Among 8 films with (110) faces that contain iridium, we look for one with a density of states near the Fermi level of 1.26 states/eV per atom within 0.04 states/eV per atom. The density of states near the Fermi level is calculated for one candidate at a time with PBE in SIESTA 5.4.2. For each candidate, the mean nearest-neighbour distance has been calculated before. These values are summarised in the table that follows.

| candidate | crystal structure | film | mean nearest-neighbour distance (Å) |
|---|---|---|---|
| IrO2(110) | rutile | 6.3 Å | 1.9706 |
| NiIrRu2(110) | – | 8 Å, Ni at the surface | 2.5382 |
| AgIrRu2(110) | – | 8 Å, Ag at the surface | 2.6302 |
| NiIrSi2(110) | Pmc2_1 | 8.7 Å | 2.3266 |
| AlCoIrGe(110) | – | 8 Å, Ge at the surface | 2.5147 |
| IrRu(110) | P4/mmm | 3.8 Å | 2.5709 |
| TiAlCoIr(110) | – | 8 Å, Ti at the surface | 2.5132 |
| Ir(110) | fcc | 8.2 Å | 2.6206 |

For films with (110) faces that contain iridium, earlier results link the mean nearest-neighbour distance to the density of states near the Fermi level. Those with a larger mean nearest-neighbour distance mostly have a higher density of states near the Fermi level. The search makes use of this trend. The search starts with TiAlCoIr(110), which gives 0.80 states/eV per atom. The value lies below the target. The next choice is AgIrRu2(110), with a larger mean nearest-neighbour distance of 2.6302 Å. It gives 1.31 states/eV per atom. Drawing a straight line through the last two results gives a mean nearest-neighbour distance near 2.6187 Å. Ir(110), with a mean nearest-neighbour distance of 2.6206 Å, is the nearest candidate left and yields 1.24 states/eV per atom. This crystal meets the target within the tolerance. The search is complete.